**Matching a target band gap within crystals of space group C2/m that contain fluorine**

Which of 11 crystals of space group C2/m that contain fluorine has a band gap of 3.41 eV within 0.10 eV? The band gap is calculated with PBE in GPAW, one candidate at a time. All crystal structures were relaxed beforehand with PBEsol. The table gives the known mean atomic mass of each candidate.

\begin{tabular}{lr}
\hline
candidate & mean atomic mass (u) \\
\hline
Pb2OF5 & 66 \\
Na3ClF2 & 24 \\
InAsOF5 & 38 \\
Sn2OF5 & 44 \\
Sb4N3F3 & 59 \\
InBiOF5 & 54 \\
LiIn2CuF8 & 38 \\
Ge2OF5 & 32 \\
InSbOF5 & 43 \\
InCuF4 & 42 \\
InPOF5 & 32 \\
\hline
\end{tabular}

Among crystals of space group C2/m that contain fluorine, a higher mean atomic mass has mostly gone with a smaller band gap in earlier results. The choice is guided by this.

The first candidate, InBiOF5, gives 0.00 eV. The value falls short of the target, so Ge2OF5, with a lower mean atomic mass of 32 u, comes next and gives 3.37 eV. It is thus the crystal sought, identified after two runs.